**Search among crystals that contain molybdenum for a specified density**

A density of 5.31 g/cm³, within 0.30 g/cm³, was sought among 14 crystals that contain molybdenum by calculating one candidate at a time with SevenNet-0 in SevenNet. Known values of mean atomic mass for the candidates are given in the table.

<table>
<tr><th>candidate</th><th>structure</th><th>mean atomic mass (u)</th></tr>
<tr><td>WMo3</td><td>Cmmm</td><td>117.92</td></tr>
<tr><td>Cr2RuMoN4</td><td>Pmm2</td><td>44.63</td></tr>
<tr><td>Zr2HfMoO8</td><td>P-4m2</td><td>48.74</td></tr>
<tr><td>NiMo3</td><td>Cu3Au type</td><td>86.64</td></tr>
<tr><td>TaMoCN</td><td>R-3m</td><td>75.73</td></tr>
<tr><td>ZrTaMo</td><td>Cmmm</td><td>122.71</td></tr>
<tr><td>MoN</td><td>P6_3/mmc</td><td>54.98</td></tr>
<tr><td>Y5Mo2O12</td><td>C2/m</td><td>43.60</td></tr>
<tr><td>Ta2VMoO8</td><td>Cm</td><td>53.07</td></tr>
<tr><td>Fe8W3Mo</td><td>P3m1</td><td>91.19</td></tr>
<tr><td>WMoO6</td><td>Pmm2</td><td>46.97</td></tr>
<tr><td>ZrAlMo4N6</td><td>P-3m1</td><td>48.84</td></tr>
<tr><td>W4MoN5</td><td>P-6m2</td><td>90.13</td></tr>
<tr><td>NiIrMo6</td><td>Pm-3</td><td>103.33</td></tr>
</table>

For crystals that contain molybdenum, earlier results indicate that the density is mostly higher where the mean atomic mass is higher. This was taken into account when the candidates were chosen.

A value of 9.75 g/cm³ was obtained for the first candidate, NiMo3. As the value exceeded the target, Y5Mo2O12, whose mean atomic mass is lower at 43.60 u, was calculated next and gave 5.30 g/cm³. With this, the sought crystal was found after two runs in total.